Among 12 crystals of space group P3m1 that contain palladium, one is to be found whose formation energy equals 0.0487 eV/atom within a tolerance of 0.0080 eV/atom. The candidates are calculated one after another, with PBE in VASP. The volume per atom of each candidate is known from earlier calculations and is listed in the table below.

```
candidate     volume per atom (Å³)
InCuAgPd                     17.20
Cu2Au4Pd3Sb3                 21.03
PdPtAsI                      21.62
InAgAuPd                     18.61
In2AgAu6Pd                   20.67
PdPt2Mo3Si3                  17.60
Pd2RuMo3Si3                  16.77
Co2Pd2Te2SeS                 17.84
In3Ag2Au9Pd                  20.86
PdPtBiSb                     22.39
CoPd                         13.34
HgPd5                        16.31
```

For crystals of space group P3m1 that contain palladium, earlier results indicate that the formation energy is mostly lower where the volume per atom is larger. This trend is used in choosing the next candidate.

A first calculation is made for Co2Pd2Te2SeS, giving -0.1584 eV/atom.

A value below the target calls for a crystal with a smaller volume per atom. The choice falls on CoPd (13.34 Å³), which yields 0.0512 eV/atom.

This crystal is therefore the one sought, and the search is ended.